At which strain along [111] under uniaxial stress does the density of MgSe (rock salt) reach 4.29 g/cm³, within 0.01 g/cm³? Calculations with r2SCAN in the unnamed code answer this. Each run must use one of the following settings: -4.5, -3, -1.5 and 0 %.

The first run, at -1.5 %, gives 4.22 g/cm³. It is known that stretching a crystal usually lowers its density. As the value so far is too low, -3 % is chosen next and yields 4.26 g/cm³. From a straight line through the last two results, the target lies near -4.1 %. At -4.5 %, the closest available setting, the result is 4.29 g/cm³. The tolerance is met, which completes the search after three runs.